This search concerns W3MoS8 (Imm2): which strain along [100] under uniaxial stress gives a band gap of 1.636 eV, within 0.010 eV? Each run is a GFN1-xTB calculation in tblite. The settings available for the runs are -3, -2, -1 and 0 %, and no others.

We start at 0 % and get 1.421 eV.

The value from the first run, made at the extreme setting, is too low. With only one direction left, we take -2 % next. The result is 1.584 eV.

The linear estimate from the last two runs puts the target near -2.6 %. We run at -3 %, the closest setting available, and get 1.631 eV.

This meets the target of 1.636 eV within the tolerance. The search is complete.